We looked for a formation energy of -0.77 eV/atom, within 0.08 eV/atom, among 13 crystals of space group P-43m that contain tin. One candidate at a time was calculated with PBEsol in the unnamed plane-wave code.

The table below lists the mean nearest-neighbour distance of each candidate, taken from earlier calculations.

```
candidate,mean nearest-neighbour distance (Å)
Ge3Sn4C,2.413
Si3Ge4Sn,2.442
SnC7,1.705
Hf3SnO8,2.058
GeSn4C3,2.275
Sn7C,2.489
In7Au4Sn,2.833
Si3Sn5,2.639
Si5Sn3,2.468
SiGe4Sn3,2.518
Y4Pt4Ge3Sn,2.769
Sn5C3,2.320
Ge3Sn5,2.683
```

The search is guided by a trend seen in earlier results for crystals of space group P-43m that contain tin. In these, a larger mean nearest-neighbour distance is mostly accompanied by a lower formation energy.

1. For the first candidate, SiGe4Sn3, the formation energy came out as 0.05 eV/atom.
2. Since the value was above the target, we chose a crystal with a larger mean nearest-neighbour distance. The choice was Y4Pt4Ge3Sn, at 2.769 Å, which gave -0.94 eV/atom.
3. A linear estimate based on the last two results points to a mean nearest-neighbour distance of about 2.726 Å. The next candidate was therefore Ge3Sn5, at 2.683 Å, which gave 0.04 eV/atom.

The search ended without a match. Given the results so far and the rule that guided the search, the wanted crystal should have a mean nearest-neighbour distance between 2.683 Å and 2.769 Å. None of the untried candidates falls within this interval. The closest result was that of Y4Pt4Ge3Sn, at -0.94 eV/atom.